The aim is a band gap of 1.63 eV (within 0.04 eV) among 13 crystals that contain selenium. PBE0 calculations in VASP treat one candidate at a time. The structures used here come from relaxations with PBE+D3(BJ). Each candidate's mean atomic mass, available beforehand, is tabulated below.

```
candidate           mean atomic mass (u)
Mo2Se3S (P-3m1)                       77
Al8Te2Se3S3 (P3m1)                    50
Ga8Te2Se3S3 (P3m1)                    72
ZrSe2 (CdI2 type)                     83
Bi3SbSe6 (R3m)                       122
Sb2SeS2 (Pnma)                        77
Hf2TeSe3 (Cm)                        120
Ga2TeSe (P-3m1)                       87
Ga2TeSe (R3m)                         87
MoSe2 (P6_3/mmc)                      85
GaIn3TeSe3 (P3m1)                     97
In8Te2Se3S3 (P3m1)                    94
WMoSe2S2 (P3m1)                       84
```

Earlier results for crystals that contain selenium indicate that those with a higher mean atomic mass mostly have a smaller band gap, which is used to guide the search.

1. For Ga2TeSe (P-3m1), the first candidate, the calculated band gap is 1.80 eV.
2. Since the value is too high, GaIn3TeSe3 is tried next, having a higher mean atomic mass of 97 u. It yields 1.65 eV.

Since this agrees with the target of 1.63 eV, the search ends with this crystal.